A crystal with an effective electron mass of 1.94 mₑ, within 0.05 mₑ, is sought among 9 crystals of space group P1. One candidate at a time is calculated with PBEsol in VASP.

The minimum direct gap of each candidate is known from earlier calculations. The values are listed below.

```
candidate     minimum direct gap (eV)
Zn4Si2GeSnN8                    1.885
ScTiInSiO7                      3.436
Zr3Si6Ge3N16                    2.793
Li4H4SeSO10                     4.292
ScInSiSnO7                      2.889
ZnBe2Cd3S6                      1.922
Nb2SbAsO8                       1.994
ZnAg2HgAs2S6                    1.480
HfSiCO6                         4.657
```

Earlier results for crystals of space group P1 show that those with a larger minimum direct gap mostly have a larger effective electron mass. This guides the choice among the candidates.

The first candidate is ZnBe2Cd3S6, with an effective electron mass of 0.20 mₑ.

Too low a result calls for a larger minimum direct gap. The candidate HfSiCO6, at 4.657 eV, gives 1.96 mₑ.

This value is within the tolerance. The search ends with this crystal, after two runs.